Finding the pressure that gives NbP (I4_1md) a wanted mean nearest-neighbour distance

At which pressure does the mean nearest-neighbour distance of NbP (I4_1md) reach 2.5087 Å, within 0.0010 Å? This is answered with MACE-MPA-0 calculations in MACE. Possible runs are restricted to the settings 0, 2.5, 5 and 7.5 GPa.

Run 1 is at 0 GPa. It gives 2.5189 Å. So far the result is too high. From physics we know that pressure usually brings the atoms closer together. Following that, the next run is at 2.5 GPa, which gives 2.5091 Å. With 2.5091 Å at 2.5 GPa, the target is met. In total two runs were made.